For Zn2CdSeS2 (I-4m2), we look for the strain along [100] under uniaxial stress that gives a mean nearest-neighbour distance of 2.411 Å within 0.001 Å, using Stillinger-Weber calculations in LAMMPS. We restrict the calculations to the settings -1, 0, +1 and +2 %, since the setup admits no others.

Starting at 0 %, we find 2.416 Å.

The current value is too high. Since stretching a crystal usually moves its atoms apart, the search moves to -1 %, which gives 2.411 Å. The result meets the target of 2.411 Å within the tolerance, so the search stops here.